In this exercise, we search 10 crystals of three elements for one with a volume per atom of 12.256 Å³, to within 0.700 Å³. Each candidate is calculated separately with MACE-MPA-0 in MACE 0.3.16. We already know the mean atomic mass of all candidates. They are listed below.

| candidate | structure | mean atomic mass (u) |
|---|---|---|
| In3AsP2 | I-4m2 | 80.22 |
| In2CO | R-3m | 64.41 |
| MnAl4Ni3 | P4/mmm | 42.37 |
| TiTaSi4 | F222 | 56.86 |
| Cr2HgS4 | spinel | 61.83 |
| V3MoO8 | C2/m | 31.40 |
| ScAlO3 | cubic perovskite | 23.99 |
| Cs3AgGe4 | Pmmn | 99.64 |
| Sc2InN3 | I4/mmm | 41.13 |
| HfSnS4 | Pc | 70.91 |

Earlier results for crystals of three elements show that those with a higher mean atomic mass mostly have a larger volume per atom. We use this to guide the choice. We start with Cr2HgS4. Its volume per atom is 19.822 Å³. The result is above the target. We therefore pick a crystal with a lower mean atomic mass, MnAl4Ni3 (42.37 u), and get 12.255 Å³. That is close enough to the target of 12.256 Å³, so the search ends with this crystal after two runs.